## Finding the biaxial strain in the (0001) plane that gives Al3GaAs3P (R3m) the mean nearest-neighbour distance we want

The question here is simple: which biaxial strain in the (0001) plane gives Al3GaAs3P (R3m) a mean nearest-neighbour distance of 2.4022 Å, to within 0.0020 Å? We answer it step by step with PET-MAD-S 1.6 calculations in UPET. Only the following settings are available for the runs: -2, -1, 0, +1 and +2 %.

We begin at 0 %, which gives 2.4247 Å.

At the moment the value is too high. It helps to recall that stretching a crystal usually moves its atoms apart. Following this, we choose -2 %, and the result is 2.4009 Å.

This is within the tolerance, so we can stop. At -2 % we have 2.4009 Å, after two runs in total.

For the record, interpolation between the runs puts exactly 2.4022 Å at about -1.89 %.